Tuning the mean nearest-neighbour distance of Ta2NbVC4 (Pmm2) through the strain along [100] under uniaxial stress

The question here is which strain along [100] under uniaxial stress brings the mean nearest-neighbour distance of Ta2NbVC4 (Pmm2) to 2.143 Å within 0.001 Å, and we address it with LDA in GPAW. Only the settings -2.25, -1.5, -0.75 and 0 % were available for the calculations, and any answer must be drawn from them.

At 0 %, the initial run gives 2.150 Å. The value so far was too high. Because stretching a crystal usually moves its atoms apart, the next run used −0.75 %, which gave 2.147 Å. Following a linear estimate of about −1.75 % from the last two runs, we take the closest available setting, −1.5 %, which gives 2.143 Å. The value is therefore acceptable, and the search concludes after three runs in total.